The task is to find the share of As replaced by Bi at which the volume per atom of LiMgAs (half-Heusler) reaches 25.545 Å³, within 0.300 Å³. This is answered by calculations with PBEsol in VASP. A run may be performed at each of the settings 0, 25, 50, 75 and 100 %, but at no other setting.

Starting at 25 %, the calculation gives 20.864 Å³. This is below the target. To learn which way to go, a second run is made at 50 %, which gives 22.359 Å³. The last step was in the right direction but not large enough, and the next run, at 75 %, gives 23.933 Å³. The result moved toward the target without reaching it, so 100 %, further on, is tried next. The result is 25.598 Å³. The target is thus met within the tolerance, and the search concludes after four runs. If interpolated between the runs, the setting for exactly 25.545 Å³ is about 99.2 %.